Tuning the lattice parameter c of Ni3PdGe4 (Pm) by pressure

At which pressure does the lattice parameter c of Ni3PdGe4 (Pm) reach 5.93 Å, within 0.01 Å? We answer this with calculations using PBE in VASP. The available settings are 0, 1.5, 3, 4.5 and 6 GPa. Values between them cannot be run.

The first run, at 4.5 GPa, gives 5.90 Å. At this point the result is too low. It is known that pressure usually shortens the lattice parameters. Applying this, the next setting is 1.5 GPa, and the run gives 5.95 Å. The linear estimate from the last two runs is about 2.7 GPa. At 3 GPa, the nearest available setting, the result is 5.93 Å. This lies within the tolerance around the target, and the search is complete after three runs.